Which of 11 crystals that contain sulfur has a minimum direct gap of 0.725 eV, within 0.100 eV? The minimum direct gap is calculated with PBE in SIESTA, one candidate at a time. These values rest on structures relaxed earlier with PBEsol.

For every candidate the mean atomic mass is known in advance. It is given in the table below.

```
candidate	structure	mean atomic mass (u)
In2S3	R-3c	65.16
Pb2SeSO6	Pm	62.14
In2S3	P6_1	65.16
Al6SeC3S2	P31m	28.42
La2SO6	C2/c	45.10
Ga2CdS4	I-4	54.30
Cd5TeSe2S2	I-4m2	91.17
MgCd4S5	I-4m2	63.42
Zn5Te2S3	C2	67.83
Ag6WGeS8	Pm	72.51
CdSO4	Pmn2_1	34.74
```

The choice is guided by a trend seen earlier for crystals that contain sulfur. Those with a higher mean atomic mass mostly show a smaller minimum direct gap.

We start with Ag6WGeS8. Its minimum direct gap comes out as 1.130 eV. Above the target. Next is Cd5TeSe2S2, with a mean atomic mass of 91.17 u, which is higher. The calculation gives 0.682 eV. The result is within the tolerance. This is the crystal we were searching for.